**Among crystals that contain nitrogen, a crystal with a given band gap**

Which of 12 crystals that contain nitrogen has a band gap of 1.9 eV, within 0.1 eV? The band gap is calculated with r2SCAN in GPAW for one candidate at a time. All structures had first been relaxed with PBEsol.

Each candidate's mean atomic mass is known beforehand and appears in the table below.

```json
[
  {"candidate": "InAlN2", "structure": "P3m1", "mean atomic mass (u)": 42},
  {"candidate": "AlGa4InN6", "structure": "P3m1", "mean atomic mass (u)": 42},
  {"candidate": "AlGaSbN", "structure": "P3m1", "mean atomic mass (u)": 58},
  {"candidate": "Ga3As2N", "structure": "Cmc2_1", "mean atomic mass (u)": 62},
  {"candidate": "AlGa2N3", "structure": "I-4m2", "mean atomic mass (u)": 35},
  {"candidate": "YScAlN3", "structure": "I4mm", "mean atomic mass (u)": 34},
  {"candidate": "In3As2N", "structure": "Imm2", "mean atomic mass (u)": 85},
  {"candidate": "InBN2", "structure": "I-42d", "mean atomic mass (u)": 38},
  {"candidate": "ScGaN2", "structure": "Cm", "mean atomic mass (u)": 36},
  {"candidate": "ScInN2", "structure": "C2/m", "mean atomic mass (u)": 47},
  {"candidate": "Ni2NCl", "structure": "P-4m2", "mean atomic mass (u)": 42},
  {"candidate": "YGa4BN6", "structure": "P3m1", "mean atomic mass (u)": 39}
]
```

Since earlier results for crystals that contain nitrogen show a higher mean atomic mass mostly going with a smaller band gap, the candidates are chosen accordingly.

1. Calculated first, In3As2N gives 0.0 eV.
2. The value falls short, so the choice falls on a lower mean atomic mass: AlGaSbN (58 u) yields 0.0 eV.
3. Since the result is too low, the next candidate has a lower mean atomic mass. This is AlGa2N3, at 35 u, and it gives 3.1 eV.
4. Too high a result calls for a higher mean atomic mass, and ScInN2, with 47 u, gives 1.9 eV.

The crystal thus meets the target within the tolerance, and the search ended.